A search was undertaken among 13 crystals of space group P1 for a band gap of 4.5 eV, within 0.2 eV. Candidates are treated individually, with MS2 in VASP 6.6.1. The structures used here were relaxed beforehand with PBEsol.

The search can draw on the mean atomic mass, which is known for each candidate and listed below.

```
candidate   mean atomic mass (u)
ScAl3B2N6                  19.30
Al3InB2N6                  25.12
Y2Sc2InN5                  45.26
ZrTi3O8                    30.23
Ge6Te5S                    92.15
Rb2Au2IBr5                109.13
TaNbSb2                   129.34
Sn2Sb2Te5                 124.33
Al3GaB2N6                  21.36
SiO2                       20.03
ZrW3O8                     64.23
ZrHf3O8                    62.89
BPO4                       17.63
```

Among crystals of space group P1, earlier results indicate that a higher mean atomic mass mostly goes with a smaller band gap. The selection of candidates is guided accordingly.

The first candidate is Y2Sc2InN5, whose band gap comes out as 1.0 eV.

The result lies below the target. Accordingly, BPO4 was selected, whose mean atomic mass of 17.63 u is lower. Its calculation yielded 6.0 eV.

A straight line through the last two results places the target at a mean atomic mass of about 25.92 u. Of the remaining candidates, Al3InB2N6 comes nearest, at 25.12 u, and it gave 3.4 eV.

The last two results, taken on a straight line, point to a mean atomic mass of approximately 21.95 u. This is best matched among the remaining crystals by Al3GaB2N6, with 21.36 u. The result was 4.8 eV.

The search now ends without a result. According to the results so far and the rule that directed the search, a mean atomic mass between 21.36 u and 25.12 u would be needed. None of the candidates not yet tried has a value in that range. The closest result belongs to Al3GaB2N6, with 4.8 eV.